### Searching crystals of space group P4mm that contain platinum for a target volume per atom

In this example we search 16 crystals of space group P4mm that contain platinum for a volume per atom of 13.148 Å³, allowing 0.200 Å³, and we calculate the volume per atom of one candidate at a time with MACE-MPA-0 in MACE. For each candidate the mean atomic mass is already known, as the following table shows.

```
candidate,mean atomic mass (u)
Fe2Co2Ni3Pt,75
PtRuSiGe,99
Fe2Co2Au3Pt,127
CoPtSiGe,89
Fe2CoPt,91
Fe2Co3Pt3,109
NiPtSiGe,89
PdPtGe2,112
Hf2ZnPt,154
Au3Pt3Mo2,171
Zr2ZnPt,111
Fe6Co6NiPt,67
AlNiCuPt,86
Ti2ZnPt,89
CoCu2Pt,95
MnCoPtRu,103
```

For crystals of space group P4mm that contain platinum, earlier results suggest that the mean atomic mass and the volume per atom tend to rise together: a higher mean atomic mass mostly comes with a larger volume per atom. This helps us choose among the candidates.

Our first choice is Hf2ZnPt, for which we obtain 18.145 Å³. This is too high, so a crystal with a lower mean atomic mass is chosen next: CoPtSiGe, with a mean atomic mass of 89 u. It gives 13.842 Å³. The straight line through the two most recent results reaches the target at a mean atomic mass of about 79 u. Choosing the nearest remaining crystal, Fe2Co2Ni3Pt with 75 u, we find 11.912 Å³. By a linear estimate from the last two results, the target should lie at a mean atomic mass of about 84 u. The candidate left that comes nearest is AlNiCuPt, with 86 u, and its result is 13.056 Å³. Since this is within the tolerance of the target, this crystal is the one we were looking for.